At which pressure does the volume per atom of Sn (diamond) come to 32.16 Å³, within 0.20 Å³? Calculations with PBEsol, run in GPAW 26.7.0, are used to find out. Calculations are available only at 0, 2, 4 and 6 GPa.

At 2 GPa, the first calculation gives 33.24 Å³. At this stage the result is too high. It is known that pressure lowers the volume per atom, so the search moved to 6 GPa, which gave 31.11 Å³. A linear estimate from the last two runs puts the target at roughly 4.0 GPa. The closest setting available is 4 GPa, and it gives 32.08 Å³. This lies within the tolerance, so the search ends here.

The runs discussed, in the order in which they were done:

| pressure (GPa) | volume per atom (Å³) |
|---|---|
| 2 | 33.24 |
| 6 | 31.11 |
| 4 | 32.08 |